The question here is at which strain along [11-20] under uniaxial stress the transverse strain of Mg2TiSiO6 (R3) reaches 0.74 %, within 0.07 %. We'll answer it with PBEsol calculations in VASP. We can only run it at -2.4, -1.2, +1.2 and +2.4 %, so those are the settings to pick from.

First try: +1.2 %, which gives -0.32 %. We know that a crystal that is stretched in one direction usually shrinks across it. With the current value too low, the sensible next step is -1.2 %, and that gives 0.34 %. The linear estimate from the last two runs puts the target at about -2.7 %. At -2.4 %, the nearest option, we get 0.72 %. That lands inside the tolerance around the target of 0.74 %, so we stop.